## Finding the biaxial strain in the (001) plane at which TiNiSn (half-Heusler) reaches a wanted band gap

For TiNiSn (half-Heusler), we ask which biaxial strain in the (001) plane gives a band gap of 0.478 eV, with a tolerance of 0.006 eV, and answer it with rev-vdW-DF2 runs in CP2K. Runs can be performed at 0, +0.75, +1.5 and +2.25 %, but not at any intermediate setting.

A first run at +1.5 % gives 0.398 eV. Too low so far. To see which way to move, we add a run at +0.75 %, giving 0.437 eV. The last two runs suggest, on a straight line, a setting of about -0.04 %. We use 0 % and get 0.477 eV. The result falls within the tolerance, and no further runs are needed.